Finding the pressure that gives La2YTi3O9 (P-3m1) a target volume per atom

The volume per atom of La2YTi3O9 (P-3m1) depends on the pressure, and PET-OMat-S runs in UPET are used to find where it reaches 11.962 Å³, within 0.030 Å³. The workflow accepts 0, 2, 4, 6 and 8 GPa as settings and no others.

The first run, at 0 GPa, gives 12.228 Å³.
2 GPa is chosen next because the value is too high and pressure lowers the volume per atom. The calculation returns 12.091 Å³.
Drawing a straight line through the last two results puts the target near 3.9 GPa. The next run uses 4 GPa and gives 11.960 Å³.
The target of 11.962 Å³ is met within the tolerance after three runs.